Finding a crystal with the wanted band gap among crystals that contain bismuth

Using PBE+D4 in VASP 6.6.1, we go through 14 crystals that contain bismuth one by one, looking for a band gap of 4.61 eV within 0.20 eV. For the structures, we relied on a prior relaxation with PBEsol. Below is the mean atomic mass for all candidates, known before the search starts.

| candidate | structure | mean atomic mass (u) |
|---|---|---|
| CsRbBi2F8 | P2/m | 65.69 |
| LaIn2BiO6 | R32 | 67.35 |
| AlBBiAs | R3m | 80.42 |
| Cs3Bi2Br9 | P-3m1 | 109.70 |
| RbBi2 | I4_1/amd | 167.81 |
| RbKBi4 | I-4m2 | 160.08 |
| RbBiF4 | R-3m | 61.74 |
| GaBi | zinc blende | 139.35 |
| Bi2O3 | P2_1/c | 93.19 |
| K2ZnCdBi2 | P-6m2 | 112.32 |
| ZnCd5BiAsP2 | Amm2 | 97.33 |
| Bi2SeO2 | I4/mmm | 105.79 |
| Ga2Cd2BiSbS8 | C2 | 67.96 |
| KBi2 | I4_1/amd | 152.35 |

For crystals that contain bismuth, earlier calculations suggest that the mean atomic mass and the band gap tend to move in opposite directions: a higher mean atomic mass mostly means a smaller band gap. That guides which candidate to try. First up is AlBBiAs, with a band gap of 0.26 eV. Below the target. RbBiF4 has a lower mean atomic mass, 61.74 u, and gives 4.74 eV. So this is the one, and no further candidates need checking.